Goal: the share of Hg replaced by Zn that brings the mean nearest-neighbour distance of Cd3Hg2Te4Se (I-4m2) to 2.6831 Å, within 0.0040 Å. Each run is a calculation with Stillinger-Weber in LAMMPS. The setup allows runs at 0, 25, 50, 75 and 100 %, with no settings in between or beyond these.

I start at 75 %, which gives 2.6742 Å. The result lies below the target, and the direction is not yet known. A run at 50 % gives 2.6849 Å. That is close enough to the target of 2.6831 Å, and the search stops after two runs.